**Worked exercise: searching crystals of space group C2/m for a given longitudinal speed of sound**

We look for a crystal with a longitudinal speed of sound of 6.123 km/s, give or take 0.200 km/s, among 9 crystals of space group C2/m. The calculations use SevenNet-l3i5 in SevenNet and are done for one candidate at a time. For each candidate, the volume per atom is available from earlier calculations, as listed here.

| candidate | volume per atom (Å³) |
|---|---|
| AlIn3Cu4O8 | 13.18 |
| MgHf4Pt | 20.58 |
| FeNiMo4B4 | 10.41 |
| Hg4SeS3 | 22.45 |
| Zn13Cr | 14.92 |
| Sr2TaRuO6 | 13.02 |
| FeRu | 12.26 |
| ZrTi2VN4 | 10.06 |
| Al4Co2NiCuRu4 | 12.72 |

We can be guided by a trend seen before in crystals of space group C2/m: those with a larger volume per atom mostly have a lower longitudinal speed of sound.

Starting with FeNiMo4B4, we find a longitudinal speed of sound of 7.311 km/s. Too high. We therefore choose Sr2TaRuO6, whose volume per atom is larger (13.02 Å³), and find 5.718 km/s. Drawing a straight line through the last two points, we expect the target near a volume per atom of 12.36 Å³. The closest remaining candidate is FeRu, at 12.26 Å³, which yields 6.182 km/s. That matches the target of 6.123 km/s, and the search is complete.